At which biaxial strain in the (10-10) plane does ZnCdTeSe (R3m) have an in-plane stress of -2.04 GPa, within 0.20 GPa? The calculations below, done with LDA in the unnamed code, answer this. We can only run the calculations at -2.4, -1.2, +1.2 and +2.4 %.

The first run, at +2.4 %, gives 1.98 GPa. The value so far is too high. Since more stretching needs more tensile stress, the next run was -1.2 %, which gave -1.04 GPa. The linear estimate from the last two runs is about -2.4 %. The closest setting available is -2.4 %, giving -2.10 GPa. This lies within the tolerance of the target, which ends the search.